This experiment determines, with PBEsol in GPAW 26.7.0, the biaxial strain in the (001) plane at which InFePN (Pmm2) has a density within 0.01 g/cm³ of 6.03 g/cm³. The protocol allows calculations at -3, -1.5, 0, +1.5 and +3 % and at no intermediate or further settings.

At 0 % the first result is 5.90 g/cm³.

At this stage the result is too low, and stretching a crystal usually lowers its density. Setting -3 % is therefore run next. It gives 6.03 g/cm³.

The value is within the tolerance, which ends the search after two runs.